Crystals of four elements with a prescribed minimum direct gap

A minimum direct gap of 0.6 eV, within 0.1 eV, is sought among 11 crystals of four elements, calculating the candidates one by one with r2SCAN in VASP 6.6.1. The formation energy of each candidate, known from earlier calculations, is listed below.

```
candidate,structure,formation energy (eV/atom)
TaNbAg2O6,C2,-2.141
Sc4GaIn3N8,Pm,-1.071
Cd2SiGeAs4,I-4,-0.178
BaTiB2O6,R-3,-3.075
Al2SiGeO7,Cm,-2.817
Ge2SnTe2Se,Cm,-0.148
Al3GaInP5,R3m,-0.603
Y2AlInN4,P3m1,-1.180
K2YAuCl6,Fm-3m,-1.896
CsScHf2O6,Amm2,-3.373
ZnCd3Se2S2,P3m1,-0.763
```

The choice is guided by earlier results for crystals of four elements, in which the minimum direct gap is mostly smaller where the formation energy is higher.

First, Al3GaInP5 is calculated, giving 1.7 eV.

Since the result is too high, Ge2SnTe2Se is taken next, with its higher formation energy of −0.148 eV/atom. It gives 0.6 eV.

This crystal matches the target, and the search ends here.